The biaxial strain in the (0001) plane at which the quasiparticle mass enhancement of Ni2Pd (CdI2 type) reaches 2.940, within 0.020, was sought by calculations at the PBEsol+DMFT level with w2dynamics 1.1.5 on the bands of Quantum ESPRESSO 7.5. The crystal structures had been relaxed beforehand with PBEsol. The DMFT results are for the paramagnetic state at 600 K. No runs can be carried out except at -0.75, 0, +0.75 and +1.5 %.

The starting point was -0.75 %, for which 2.682 was found. A value below the target was obtained in the first run, which used a setting at one end of the range. The search is therefore continued on the one remaining side, with 0 %. The result is 2.776. The last two results, joined by a straight line, place the target at about +1.31 %. At +1.5 %, the nearest setting available, 2.981 was obtained. With the target lying between the results for 0 % and +1.5 %, the next calculation was performed at +0.75 %, which gave 2.867. Between +0.75 % and +1.5 %, which are neighbours among the available settings, the target of 2.940 is passed, but neither of their results falls within the tolerance. The result closest to the target is that of +1.5 %, with 2.981. By a straight line between the two results, the target would be reached at about +1.23 %.